# Matching a formation energy within crystals that contain aluminium

Target: a formation energy of −0.91 eV/atom ± 0.09 eV/atom, among 10 crystals that contain aluminium. Each formation energy is calculated individually with r2SCAN+D4 in the unnamed plane-wave code.

The table below lists the known mean atomic mass for every candidate.

| candidate | mean atomic mass (u) |
|---|---|
| AlGa4InAs6 (R3) | 72.52 |
| AlAgSiTe4 (I-4) | 96.19 |
| Al6SbAs3P2 (Cm) | 47.53 |
| AlGaIn2O6 (Cm) | 42.23 |
| Sr3Al2O6 (I4/mmm) | 37.53 |
| Al2Ga2SiO8 (C2/m) | 26.88 |
| GaAlP2 (I-42d) | 39.66 |
| Al4Se3S (P3m1) | 47.11 |
| Al4TeSe2S (P3m1) | 53.19 |
| Al2SeS (P-6m2) | 41.25 |

The choice of candidate follows a trend seen in earlier results for crystals that contain aluminium: a higher mean atomic mass mostly comes with a higher formation energy. We start with Al2Ga2SiO8. Its formation energy comes out as −2.75 eV/atom. Below the target, so the search turns to a higher mean atomic mass. Al4TeSe2S, at 53.19 u, yields −0.74 eV/atom. A linear estimate from the last two results points to a mean atomic mass near 50.96 u. The closest remaining candidate is Al6SbAs3P2, at 47.53 u, with a result of −0.56 eV/atom. The result for Al6SbAs3P2 moved away from the target, against the rule of thumb, so the mean atomic mass is not all that counts. Since the value is too high, we choose Al2SeS, whose mean atomic mass is lower at 41.25 u. The result is −0.93 eV/atom. It is the crystal that was looked for, found after four runs.